YAl2N3 (Cmc2_1): minimum direct gap against strain along [010] under uniaxial stress

This section determines, by HSE06@PBE calculations in GPAW, the strain along [010] under uniaxial stress that brings the minimum direct gap of YAl2N3 (Cmc2_1) to 3.77 eV within 0.01 eV. The atomic positions and cell shapes come from an earlier relaxation with PBEsol. Only the settings -2, -1, 0, +1 and +2 % can be computed.

Starting at -1 %, the result is 3.79 eV. The value exceeds the target, and the direction of the dependence is not yet known. A second run at -2 % gives 3.81 eV. A straight line through the two most recent runs puts the target at roughly 0.0 %. The next run uses 0 %, the closest possible setting, and yields 3.77 eV. The tolerance is met, and no further runs are needed. The search took three runs.